The task: find, among 14 crystals that contain calcium, one with a maximum zone-centre phonon frequency without LO shift of 660.3 cm⁻¹, to within 40.0 cm⁻¹. Each candidate is calculated separately with PBEsol in Quantum ESPRESSO. Here is the bulk modulus for each candidate, taken from earlier calculations.

```
candidate         bulk modulus (GPa)
Ca3BN3 (P4/mmm)                   87
NaCaP (P-62m)                     46
CaI2 (Pnnm)                       19
Ca2SO (P4/mmm)                    76
CaSb2O6 (P-31m)                  103
SrCa (P4/mmm)                     15
CaCu5 (P6/mmm)                   109
Ca3Ga (Fm-3m)                     26
BaCa2S3 (P-3m1)                   55
Ca2PCl (R-3m)                     39
Ca4Te3Se (Pm-3m)                  43
CaF2 (rutile)                     70
Ca2PBr (R-3m)                     38
CaH2 (Pnma)                       50
```

Earlier results for crystals that contain calcium show that a higher bulk modulus mostly goes with a higher maximum zone-centre phonon frequency without LO shift. This guides the choice.

For BaCa2S3, the first candidate, the maximum zone-centre phonon frequency without LO shift is 299.1 cm⁻¹. The result is below the target. Next: a crystal with a higher bulk modulus, namely Ca2SO (76 GPa). Result: 366.3 cm⁻¹. Since the result is too low, we choose a crystal with a higher bulk modulus. This is CaSb2O6, at 103 GPa. Its result is 638.5 cm⁻¹. That matches the target. The search stops here.